We wish to know the pressure at which the density of NiAuSe2 (Amm2) comes to 8.300 g/cm³, give or take 0.040 g/cm³. Calculations with PBEsol, carried out in VASP, will settle the question. It should be borne in mind that the computations are limited to 0, 1.5, 3, 4.5 and 6 GPa.

A first calculation at 4.5 GPa yields 8.831 g/cm³. Our value is too high at this stage. Since pressure raises the density, the next setting to try is 1.5 GPa, and it gives 8.482 g/cm³.

A linear estimate from the last two runs puts the target at roughly -0.1 GPa. The nearest setting we can use is 0 GPa, and there the result is 8.300 g/cm³. That result is close enough to the target of 8.300 g/cm³, and the search ends after three runs.